This search looks for the pressure at which the mean nearest-neighbour distance of TaAlCoRu (P4mm) comes to 2.5782 Å, to within 0.0010 Å. PBEsol calculations, run in the unnamed plane-wave code. The grid of settings is fixed at 0, 2, 4 and 6 GPa, so every run has to use one of these.

At 0 GPa the result is 2.5869 Å. Current result: too high. Because pressure usually brings the atoms closer together, 4 GPa is the setting to try next. The run gives 2.5708 Å.

Drawing a line through the last two results gives about 2.2 GPa. At 2 GPa the result is 2.5789 Å. This is within tolerance of the target, so the search ends.

For reference, the full sequence of runs is collected in the following table.

| pressure (GPa) | mean nearest-neighbour distance (Å) |
|---|---|
| 0 | 2.5869 |
| 4 | 2.5708 |
| 2 | 2.5789 |